### Crystals that contain niobium and the search for a wanted density

This section searches 13 crystals that contain niobium for a density of 9.31 g/cm³, with a tolerance of 0.40 g/cm³. We compute the density of one candidate after another with PBEsol in VASP.

For every candidate the mean atomic mass is already known. The table gives it.

```
candidate          mean atomic mass (u)
Li3NbO4 (I-43m)                    22.2
HfNb7N8 (Cmmm)                     58.8
Li2NbAgS4 (P-42m)                  42.9
NbVSi4 (C2/m)                      42.7
TaNb2 (I4/mmm)                    122.3
TiNbAl2Ru4 (Pmm2)                  74.9
TaNb2W5C6 (Pm)                     97.0
Ta2NbW2C5 (C2/m)                   88.3
Ta3Nb2Si4C (Imm2)                  85.3
K2NbCuO4 (P-6m2)                   37.3
ZrNbSi2N4 (Cmmm)                   37.0
NbSi7C8 (P3m1)                     24.1
NaLiTaNbO6 (C2)                    40.0
```

Within crystals that contain niobium, a crystal with a higher mean atomic mass mostly also has a higher density, according to earlier results. The choice of the next candidate rests on this.

We take TaNb2W5C6 first and obtain a density of 14.08 g/cm³.

Too high a value calls for a lower mean atomic mass. With 58.8 u, HfNb7N8 fits, and its calculation yields 9.21 g/cm³.

The search ends with HfNb7N8, whose value of 9.21 g/cm³ matches the target.